## Setting the density of Bi2Se (P-3m1) by means of biaxial strain in the (0001) plane

This section looks for the biaxial strain in the (0001) plane that gives Bi2Se (P-3m1) a density of 8.866 g/cm³, within 0.007 g/cm³. All runs use r2SCAN+D3(BJ) in the unnamed code. Calculations are available only at -0.5, 0, +0.5 and +1 %.

At −0.5 %, the first run gives 8.958 g/cm³.

A result that is too high calls for a change of setting. The change is chosen because stretching a crystal usually lowers its density. +0.5 % is taken next. It yields 8.866 g/cm³. The result matches the target of 8.866 g/cm³ within the tolerance. No further run is needed.